This search fixes the biaxial strain in the (001) plane for which GaIn2As3 (Imm2) reaches a volume per atom of 27.06 Å³, give or take 0.04 Å³. Calculations: PBE+D3(BJ), VASP 6.6.1. The only settings we can calculate are -1, 0, +1 and +2 %.

First run at 0 %: 26.58 Å³.

So far the value is too low, and stretching a crystal usually gives it more volume. This points to +1 % as the next setting. It gives 26.81 Å³.

The linear estimate from the last two runs points to +2.1 %. We run at +2 %, the closest setting we have, and get 27.04 Å³.

The value is close enough to 27.06 Å³, so the search closes after three runs.